Selection of a crystal by elastic constant C11 from crystals that contain boron

We screen 10 crystals that contain boron for an elastic constant C11 of 183.7 GPa, within 20.0 GPa, calculating one candidate after another with PBEsol in VASP. Earlier calculations give the volume per atom of each candidate, listed below.

| candidate | volume per atom (Å³) |
|---|---|
| B2CS (R3m) | 8.93 |
| ZrB2 (P6/mmm) | 10.09 |
| InB4Sb4P (I-4) | 18.77 |
| Al2Ga2B3As7 (I-4m2) | 18.59 |
| B3SbAs2 (I-4m2) | 15.01 |
| AlBP2 (P-4m2) | 15.71 |
| B2TeC (I-42d) | 11.33 |
| B4PN3 (P-43m) | 7.27 |
| BP (wurtzite) | 11.55 |
| Sr2BN2Cl (R-3m) | 20.24 |

In crystals that contain boron, earlier results link a larger volume per atom mostly to a lower elastic constant C11. This trend guides which candidate comes next. We start with Sr2BN2Cl, which gives 86.6 GPa. The value is below the target. A candidate with a smaller volume per atom, Al2Ga2B3As7 at 18.59 Å³, gives 177.1 GPa. This crystal satisfies the target within tolerance and is the one sought.